Finding the biaxial strain in the (11-20) plane that gives Lu2YScO6 (R3) the wanted mean nearest-neighbour distance

We want the biaxial strain in the (11-20) plane at which Lu2YScO6 (R3) has a mean nearest-neighbour distance of 2.1475 Å, within 0.0008 Å. The calculations for this are done with PBEsol in VASP. We can only run the calculations at the following settings: -1, -0.5, 0, +0.5 and +1 %. Values in between are not available.

For a start, we try 0 %, which gives 2.1419 Å. Our result is too low, so we need to move the setting. We know that stretching a crystal usually moves its atoms apart. That points us to +1 %, which gives 2.1479 Å. This result is within the tolerance, and we are done after two runs. An interpolation between the runs puts the exact value of 2.1475 Å at about +0.933 %.